## Strain along [110] under uniaxial stress as a control on the volume per atom of MnGa2O4 (spinel)

This section traces a search for the strain along [110] under uniaxial stress at which the volume per atom of MnGa2O4 (spinel) equals 11.194 Å³, within 0.009 Å³, based on MACE-MPA-0+D3(BJ) calculations performed in MACE. It should be kept in mind that the calculations were restricted to -3, -1.5, 0, +1.5 and +3 %.

A first calculation at −1.5 % gives a value of 11.061 Å³. The current value is too low, and the physics offers a clear guide here: stretching a crystal usually gives it more volume. Following this, the search turns to 0 %, where the value is 11.115 Å³. Fitting a straight line to the last two results gives an estimate of about +2.2 %. The nearest available choice is +1.5 %, where the calculation returns 11.165 Å³. The last two runs, joined by a straight line, point to roughly +2.4 %. At +3 %, the closest setting available, the value is 11.210 Å³. It is not possible to reach 11.194 Å³ within the tolerance with the available settings. The two neighbouring settings +1.5 % and +3 % give results on either side of it, the closer being +3 % at 11.210 Å³. Taking a straight line between them, the target would correspond to about +2.5 %.